This part concerns Os (hcp). Using PBEsol calculations in Quantum ESPRESSO, I search for the pressure at which its lattice parameter a is 2.721 Å, give or take 0.001 Å. For this question I am limited to the settings 0, 1.5, 3 and 6 GPa, and I cannot place runs between them.

At 0 GPa I get 2.727 Å. The value so far was too high. Since pressure usually shortens the lattice parameters, I moved to 1.5 GPa, on the side this points to, and obtained 2.724 Å. Fitting a line to the last two runs puts the target at about 3.0 GPa, so I went to 3 GPa as the nearest setting. It gives 2.721 Å. Since this is within the tolerance, no further runs were needed.

Below is the full list of my runs up to this point, given in the order I ran them.

| pressure (GPa) | a (Å) |
|---|---|
| 0 | 2.727 |
| 1.5 | 2.724 |
| 3 | 2.721 |